The question for ThGeO4 (I4_1/amd) is at which strain along [100] under uniaxial stress its mean nearest-neighbour distance reaches 1.856 Å, within 0.001 Å. We are answering it with PBEsol calculations in the unnamed code. For now, the set of settings we can run is limited to -3, -2, -1 and 0 %.

Starting from 0 %, we get 1.861 Å. Our current value is too high, and stretching a crystal usually moves its atoms apart. That tells us which side to search, so the next setting was -2 %, giving 1.850 Å. Following a straight line through the last two runs, the target should be near -0.9 %. At -1 %, the nearest setting available, we get 1.855 Å. This is close enough to the target of 1.856 Å, and we stop after three runs.